The task is to find, among 8 films with (11-20) faces, one with an electron affinity of 3.642 eV, to within 0.060 eV. Each candidate needs its own AM05 calculation in Quantum ESPRESSO 7.5. Before these calculations, another method, PBE, relaxed the structures.

The table below lists the band gap of each candidate, taken from earlier calculations.

```json
[
  {"candidate": "BeTe(11-20)", "crystal structure": "wurtzite", "film": "16.0 Å", "band gap (eV)": 2.155},
  {"candidate": "GaInSb2(11-20)", "crystal structure": "R3m", "film": "11.4 Å", "band gap (eV)": 0.449},
  {"candidate": "Li2NbBiO6(11-20)", "crystal structure": "R-3", "film": "10.5 Å", "band gap (eV)": 0.799},
  {"candidate": "CdHg2S3(11-20)", "crystal structure": "P3m1", "film": "8.5 Å", "band gap (eV)": 0.950},
  {"candidate": "InN(11-20)", "crystal structure": "wurtzite", "film": "9.0 Å", "band gap (eV)": 0.386},
  {"candidate": "GaBPN(11-20)", "crystal structure": "R3m", "film": "9.6 Å", "band gap (eV)": 0.865},
  {"candidate": "NaBiTe2(11-20)", "crystal structure": "R-3m", "film": "9.0 Å", "band gap (eV)": 1.240},
  {"candidate": "Si5Ge(11-20)", "crystal structure": "P3m1", "film": "7.8 Å, H-capped", "band gap (eV)": 1.171}
]
```

Among films with (11-20) faces, those with a larger band gap mostly have a smaller electron affinity in earlier results, and this guides our choice.

For BeTe(11-20), the first candidate, you obtain 3.006 eV. Since the value falls short of the target, NaBiTe2(11-20) comes next, with a smaller band gap of 1.240 eV. It gives 3.620 eV. That matches the target of 3.642 eV, and the search ends after two runs.